Goal: a volume per atom of 24.30 Å³ for VPtTe4 (P2/m), within 0.06 Å³, by varying the biaxial strain in the (100) plane. All runs use PBE+D3(BJ) in GPAW 26.7.0. Each run must use one of the following settings: -3, -1.5, 0, +1.5 and +3 %.

The search starts at 0 % with a result of 24.55 Å³.

The current value is too high. Since stretching a crystal usually gives it more volume, the next run uses -1.5 %, which gives 24.26 Å³. That is close enough to 24.30 Å³, and no further runs are made.